Adjustment of the density of WS2 (P6_3/mmc) by variation of the biaxial strain in the (0001) plane

This page records a search for the biaxial strain in the (0001) plane that gives WS2 (P6_3/mmc) a density of 7.55 g/cm³, within 0.01 g/cm³. All runs were made with r2SCAN+D3(BJ) in VASP. Runs may be carried out at -0.75, 0, +0.75 and +1.5 %, and at no other settings.

First, −0.75 % is tried. This gives 7.73 g/cm³.

Because stretching a crystal usually lowers its density, a value that is too high indicates on which side the next setting should lie. The setting +0.75 % was taken and yielded 7.55 g/cm³. The target of 7.55 g/cm³ is reached within the tolerance. No further settings were tried.